# Tuning the band gap of CsRbLi4Cl6 (C2/m) by biaxial strain in the (001) plane

I want to know at what biaxial strain in the (001) plane the band gap of CsRbLi4Cl6 (C2/m) comes to 5.16 eV, within 0.01 eV, and I determine this from PBE calculations run in GPAW. Only the following settings can be run: -1, -0.5, 0, +0.5 and +1 %.

My first setting was 0 %, which gives 5.19 eV. This is above the target, but one run alone does not show the trend. The second run, at +0.5 %, gives 5.16 eV. This is close enough to the target of 5.16 eV, and the search ends after two runs.